I searched 10 films that contain silicon for an ionisation energy of 4.79 eV, allowing 0.07 eV either way, calculating one candidate at a time with PBEsol in GPAW. Here are the candidates with their band gap, as found in earlier calculations:

```
candidate       crystal structure                               film  band gap (eV)
Si4Br(0001)                     –  13 Å, H-capped, Br at the surface            0.5
SiO2(101)                  rutile                             11.3 Å            3.8
Si4GeSn(010)                 Imm2                    6.0 Å, H-capped            1.0
Mg2SiO4(010)                 Pbam                              4.4 Å            2.8
SiGe3(100)                  P-4m2                    9.9 Å, H-capped            0.9
MgSiP2(010)                Pna2_1                              8.1 Å            1.5
SiGe(11-20)              wurtzite                    7.8 Å, H-capped            1.6
In2SiSnO7(010)                 Cm                              4.4 Å            1.8
SiSn(010)                      Cm                    6.3 Å, H-capped            1.3
SiC2(11-20)                 P-3m1                              4.4 Å            0.2
```

I chose candidates using a trend from earlier results for films that contain silicon. Within this group, a larger band gap is mostly accompanied by a higher ionisation energy. For the first candidate, In2SiSnO7(010), I obtained 6.32 eV. Too high. I picked SiC2(11-20) next, with a smaller band gap of 0.2 eV, and obtained 4.79 eV. The value is close enough to 4.79 eV, so this crystal is the one I wanted, found after two runs.